### Searching crystals that contain aluminium for a target elastic constant C11

The aim is to find, among 17 crystals that contain aluminium, one with an elastic constant C11 of 204.47 GPa, to within 10.00 GPa. Candidates are calculated one after another with PBEsol, using the unnamed code.

Here are the formation energies of all candidates, taken from earlier calculations.

| candidate | structure | formation energy (eV/atom) |
|---|---|---|
| AlCuPt2 | I4/mmm | -0.715 |
| TiAl4Cu | I4/mmm | -0.009 |
| AlInIr6 | P4/mmm | -0.079 |
| AlInSbAs | P3m1 | -0.172 |
| Ti3Al2Mo | P-3m1 | -0.382 |
| Al3Ni2Rh | P4/mmm | -0.800 |
| Al2Co | antifluorite | -0.279 |
| Al4CuW | I4/mmm | -0.108 |
| AlIn6Sb7 | R3 | -0.077 |
| AlCuPd2 | I4/mmm | -0.647 |
| Al3RhIr2 | P4/mmm | -0.985 |
| Al3Cu2Rh | P4/mmm | -0.501 |
| Al4CuMo | I4/mmm | -0.184 |
| AlInPt6 | P4/mmm | -0.540 |
| Al4AsP3 | R3m | -0.538 |
| Al4CoNiRu2 | I4/mmm | -0.649 |
| TiAlCoRu | F-43m | -0.732 |

The choice is guided by a trend seen earlier for crystals that contain aluminium. Those with a higher formation energy mostly show a lower elastic constant C11.

Candidate 1 is AlIn6Sb7. The calculation gives 74.86 GPa.

Since the value lies below the target, we take Ti3Al2Mo, whose formation energy is lower at -0.382 eV/atom. Its result is 257.39 GPa.

Through the last two results a straight line suggests a formation energy near -0.294 eV/atom. Al2Co, at -0.279 eV/atom, is the nearest of the remaining candidates and gives 203.61 GPa.

So this crystal meets the target 204.47 GPa, and no further candidates need to be checked.